The question is simple to state: what biaxial strain in the (10-10) plane gives Ge2TeS (R3m) a minimum direct gap of 0.607 eV, to within 0.005 eV? Calculations with HSE06@PBE in GPAW provide the answer. All structures come from an earlier relaxation with PBEsol. The settings at which I am able to carry out runs are 0, +0.5, +1 and +1.5 %.

At +1 % the calculation gives 0.571 eV. The value is too low. With only one run I cannot tell in which direction to move, so I try +1.5 % next and obtain 0.609 eV. That meets the tolerance, and the search is complete. Between the runs, an interpolation places exactly 0.607 eV at roughly +1.474 %.